**Which number of layers puts the band gap of ZrSe2 (CdI2 type) where we want it**

To find the number of layers that brings the band gap of ZrSe2 (CdI2 type) to 0.57 eV (within 0.01 eV), I ran a series of r2SCAN calculations with VASP. The crystal structures were relaxed beforehand with PBE+D3(BJ), not with the method used for these values. For this one, runs can be done at 1, 2, 3 and 4 layers and nowhere in between.

The first run, at 1 layer, gives 0.68 eV. Too high on the first try, and that try was already at one end of the range. So the remaining candidates all lie on one side, and the next run uses 2 layers, giving 0.57 eV. That is within the tolerance, so the search stops here.